The question here is which of 16 films with (10-10) faces has a surface energy of 0.54 J/m², within 0.10 J/m². We calculate the surface energy for one candidate at a time, using SevenNet-l3i5 in SevenNet 0.13.0.

Earlier calculations provide the mean nearest-neighbour distance of every candidate, as summarized in the following table.

```
candidate         crystal structure    film  mean nearest-neighbour distance (Å)
YAl2N3(10-10)                 P-3m1  13.4 Å                               1.9463
Hf2TaC3(10-10)                P-3m1   8.3 Å                               2.1652
AlInAs2(10-10)                P-3m1   6.7 Å                               2.6643
ZrHf2CN2(10-10)               P-3m1   5.6 Å                               2.0992
Cr2C(10-10)                   P-3m1   7.3 Å                               1.9460
HfTi2N3(10-10)                P-3m1   5.3 Å                               1.9804
NiRu(10-10)                    R-3m   3.8 Å                               2.4657
GaN(10-10)                 wurtzite   8.3 Å                               1.8955
AuPdSn2(10-10)                P-3m1  11.0 Å                               2.7451
CoCu(10-10)                   P-3m1   4.3 Å                               2.4220
MgTe(10-10)                  P6_3mc   4.0 Å                               2.7326
Ti3CN2(10-10)                 P-3m1  10.4 Å                               2.0198
CoNi(10-10)                    R-3m   4.9 Å                               2.3757
BaCa2F6(10-10)                P-3m1   3.5 Å                               2.2586
Al2Co3Cu3(10-10)               R-3m   3.5 Å                               2.3340
TiS(10-10)                NiAs type   8.5 Å                               2.3998
```

In films with (10-10) faces, as earlier results show, the surface energy mostly decreases as the mean nearest-neighbour distance becomes larger. This served as our guide in the search. Our first candidate, NiRu(10-10), gives a surface energy of 1.88 J/m². The result is above the target. We therefore pick AuPdSn2(10-10), whose mean nearest-neighbour distance is larger at 2.7451 Å, and obtain 0.48 J/m². This crystal is the one the search was after. Finding it took two runs in total.